## Locating a target substitution energy among cadmium-doped crystals

Among 10 cadmium-doped crystals, the one with a substitution energy of 0.498 eV, within 0.090 eV, was sought. The substitution energy was calculated for one candidate at a time at the SevenNet-0 level with SevenNet 0.13.0. Values of the distance to the site's neighbours are available from earlier calculations for all candidates and are collected in the following table.

| candidate | crystal structure | defect | mean distance to neighbours (Å) |
|---|---|---|---|
| LiMg7 | P-6m2 | Cd-doped, +0.5% biaxial strain in the (0001) plane, cell of 24 atoms | 3.1512 |
| GaInSb2 | P-4m2 | Cd-doped, cell of 32 atoms | 2.8409 |
| SrAl2GaAs | P3m1 | Cd-doped, cell of 30 atoms | 2.7034 |
| Cr2AlB2 | Cmmm | Cd-doped, +1% biaxial strain in the (100) plane, cell of 25 atoms | 2.3467 |
| PdPtSi2 | P2_1/m | Cd-doped, −3% biaxial strain in the (010) plane, cell of 32 atoms | 2.8085 |
| Sc2AlGaIn2N6 | Pmm2 | Cd-doped, cell of 24 atoms | 2.3750 |
| Al12CuRu | Amm2 | Cd-doped, cell of 56 atoms | 2.9758 |
| AlB2 | P6/mmm | Cd-doped, cell of 24 atoms | 2.5716 |
| InGaZnO4 | R3m | Cd-doped, cell of 49 atoms | 2.1991 |
| LiGaTe2 | I-42d | Cd-doped, cell of 40 atoms | 2.8438 |

For cadmium-doped crystals, earlier results indicate that the substitution energy is mostly lower when the distance to the site's neighbours is larger. This relation was applied in selecting the candidates.

A value of 2.454 eV was obtained for the first candidate, Cd-doped AlB2.

Since the value exceeded the target, Cd-doped LiMg7, with a larger distance to the site's neighbours of 3.1512 Å, was calculated next, yielding −0.278 eV.

Fitting a straight line to the last two results pointed to a distance to the site's neighbours of about 2.9866 Å. Next was Cd-doped Al12CuRu, with 2.9758 Å, the nearest available. Result: 0.457 eV.

This crystal matches the target of 0.498 eV within the tolerance and was accordingly taken as the result of the search.